This part asks at which share of O replaced by N the lattice parameter c of CuO (P4_2/mmc) comes to 5.0560 Å, with a tolerance of 0.0020 Å. To answer this, calculations were run with LDA in VASP. Only a fixed set of settings is available for the runs, namely 0, 6.25, 12.5 and 25 %.

The value at 12.5 %, the first setting tried, is 5.0411 Å. The value is below the target. Since a single run does not show the direction, a second run at 6.25 % is needed, and it gives 5.0501 Å. A straight line through the last two runs reaches the target at about 2.2 %. The nearest setting available is 0 %, which gives 5.0570 Å. This meets the target of 5.0560 Å within the tolerance, and the search ends.